Crystal selection by mean nearest-neighbour distance among crystals that contain oxygen

Target: mean nearest-neighbour distance of 1.94 Å, tolerance 0.01 Å. Candidates: 11 crystals that contain oxygen. Method: SevenNet-0. Program: SevenNet 0.13.0. Calculations are made one candidate at a time. Each candidate is listed with its mean atomic mass, which does not need to be calculated.

| candidate | structure | mean atomic mass (u) |
|---|---|---|
| ZnSnO2 | Pmmn | 54.02 |
| ZrHf3O8 | I-42m | 62.89 |
| Sc2AlGaSiO8 | Cm | 26.36 |
| IrO2 | fluorite | 74.74 |
| VWO5 | Amm2 | 44.97 |
| ZrHfSn2O6 | P4mm | 60.31 |
| TiVO3 | R3c | 29.36 |
| Sc3InO6 | Cm | 34.57 |
| Mg3CdGe4O8 | Pm | 37.74 |
| LiInSn2O6 | R3 | 45.52 |
| ScPb2BiO6 | Imm2 | 76.43 |

Earlier results for crystals that contain oxygen show that those with a higher mean atomic mass mostly have a larger mean nearest-neighbour distance. This guides the choice of candidates.

The first candidate is ZnSnO2. Its mean nearest-neighbour distance is 2.13 Å.

To lower the result, Sc2AlGaSiO8 is chosen, whose mean atomic mass is lower (26.36 u). Its value is 1.88 Å.

A straight line through the last two results puts the target at a mean atomic mass of about 33.00 u. Of the remaining candidates, Sc3InO6 (34.57 u) comes nearest. It gives 2.06 Å.

The two most recent results, on a straight line, reach the target at a mean atomic mass of approximately 29.10 u. Calculated next: TiVO3 (29.36 u), with 1.94 Å.

The result agrees with the target of 1.94 Å within the tolerance. This crystal is therefore the one sought, found after four runs.